**Mg2PBr (R3m): locating the thickness of a film with (11-20) faces that yields a chosen band gap**

For Mg2PBr (R3m), the thickness of a film with (11-20) faces is sought at which the band gap equals 0.930 eV to within 0.060 eV. The band gap is calculated with PBE using GPAW with local orbitals. No settings other than 4.2, 8.5, 12.7 and 16.9 Å could be computed in this series.

The initial run at 4.2 Å returned 1.947 eV. Because the first run was made at the extreme setting and its result was too high, the search can proceed in one direction only. The run at 8.5 Å followed and gave 1.171 eV.

The change was in the right direction but insufficient, so the setting was moved further, to 12.7 Å. It gave 0.963 eV. This result falls within the accepted tolerance around the target of 0.930 eV. No further setting was tested.

The following table lists the runs in the order of their execution.

```
thickness (Å),band gap (eV)
4.2,1.947
8.5,1.171
12.7,0.963
```